Among 12 crystals that contain rhodium, one with a maximum zone-centre phonon frequency without LO shift of 283.4 cm⁻¹ (tolerance 9.0 cm⁻¹) is sought. Candidates are calculated one after the other with SevenNet-0 in SevenNet.

The following table lists the candidates together with their known mean atomic mass.

| candidate | mean atomic mass (u) |
|---|---|
| VRh3 (Cu3Au type) | 89.9 |
| AgRh2Ru (P3m1) | 103.7 |
| NbRh6Mo (P-6m2) | 100.8 |
| PtRhMo2 (Pmm2) | 122.5 |
| Fe2Ni5Rh (Pmmm) | 63.5 |
| Al2NiRh (P4/mmm) | 53.9 |
| Al4NiRhIr2 (P4mm) | 81.7 |
| Al2CoRh (Heusler) | 54.0 |
| CuRh2Mo2 (I4mm) | 92.3 |
| Al5NiCu2Rh2 (C2/m) | 52.7 |
| RhW (WC type) | 143.4 |
| RhIrO4 (Cmmm) | 59.9 |

Earlier results for crystals that contain rhodium show that those with a higher mean atomic mass mostly have a lower maximum zone-centre phonon frequency without LO shift. This guides the choice of the next candidate.

1. The first candidate is RhIrO4, and its maximum zone-centre phonon frequency without LO shift comes out as 674.8 cm⁻¹.
2. This is too high, so a crystal with a higher mean atomic mass is next: RhW, whose mean atomic mass is 143.4 u. It gives 198.9 cm⁻¹.
3. A straight line through the last two results places the target at a mean atomic mass of about 128.6 u. The closest remaining candidate is PtRhMo2 (122.5 u), which gives 169.2 cm⁻¹.
4. Contrary to the rule of thumb, PtRhMo2 lies further from the target than before. So the mean atomic mass does not decide alone, and we go on. Since the value is too low, the next candidate is NbRh6Mo, with a lower mean atomic mass of 100.8 u. Its result is 188.6 cm⁻¹.
5. The result lies below the target. We therefore move to a lower mean atomic mass and calculate VRh3 (89.9 u), which yields 186.0 cm⁻¹.
6. This does not follow the rule of thumb: VRh3 takes the result away from the target. Other factors besides the mean atomic mass play a part, and the search goes on. To bring the value up, we go to a lower mean atomic mass. The candidate Fe2Ni5Rh, at 63.5 u, gives 277.2 cm⁻¹.

The search is complete after six runs, with this crystal as the result.